## Finding the biaxial strain in the (001) plane that gives MoSiGe (I4mm) the density I want

The aim is to locate the biaxial strain in the (001) plane for which the density of MoSiGe (I4mm) comes to 7.991 g/cm³ within 0.020 g/cm³, using PBEsol in GPAW 26.7.0. The calculations can only be done at -2, -1, 0, +1 and +2 %, not at values in between.

The search begins at 0 %, which gives 7.737 g/cm³. The value so far is too low, and since stretching a crystal usually lowers its density, the next setting to try is −1 %, which gives 7.859 g/cm³. Drawing a straight line through the two most recent points puts the target near −2.1 %, so the next run is at −2 %, the closest setting available, and it yields 7.979 g/cm³. That is within the tolerance of the target, so the search stops here.

Here is the full list of runs, in the same order as I went through them above.

| strain (%) | density (g/cm³) |
|---|---|
| 0 | 7.737 |
| −1 | 7.859 |
| −2 | 7.979 |